## Exercise: searching crystals of space group R-3m that contain palladium for a wanted Fermi velocity

The task is to find, among 14 crystals of space group R-3m that contain palladium, a crystal whose Fermi velocity is 5.08 ×10⁵ m/s. A deviation of 0.20 ×10⁵ m/s is allowed. The calculations use PBE in VASP, one crystal after another.

The table lists the known mean atomic mass of each candidate.

| candidate | mean atomic mass (u) |
|---|---|
| FePd | 81.13 |
| Co3Pd | 70.80 |
| MnPd | 80.68 |
| PdIr | 149.32 |
| CrPd3 | 92.81 |
| CrPdO2 | 47.60 |
| CoPdSe2 | 80.82 |
| AgPd | 107.15 |
| AuPd3 | 129.06 |
| Ni3Pd | 70.62 |
| Ni2PdPt | 104.72 |
| PdBi | 157.70 |
| PdRu | 103.75 |
| AuPd | 151.69 |

What do earlier results tell us? For crystals of space group R-3m that contain palladium, the Fermi velocity is mostly higher when the mean atomic mass is higher. We pick candidates with this in mind.

Start with PdBi. Its Fermi velocity is 8.97 ×10⁵ m/s. The result lies above the target. So we turn to FePd, which has a lower mean atomic mass of 81.13 u. Its value is 3.69 ×10⁵ m/s. Fit a straight line to the last two results. The target then lies at a mean atomic mass of roughly 101.29 u. So we take PdRu, whose mean atomic mass is 103.75 u. It gives 3.79 ×10⁵ m/s. We are too low. A crystal with a higher mean atomic mass should help. AuPd3 has 129.06 u and gives 2.60 ×10⁵ m/s. For AuPd3 the value moved the wrong way. The rule of thumb fails here. The mean atomic mass alone does not decide the result. We continue. We are too low. A crystal with a higher mean atomic mass should help. AuPd has 151.69 u and gives 5.00 ×10⁵ m/s. This matches the target of 5.08 ×10⁵ m/s, so this crystal is the answer.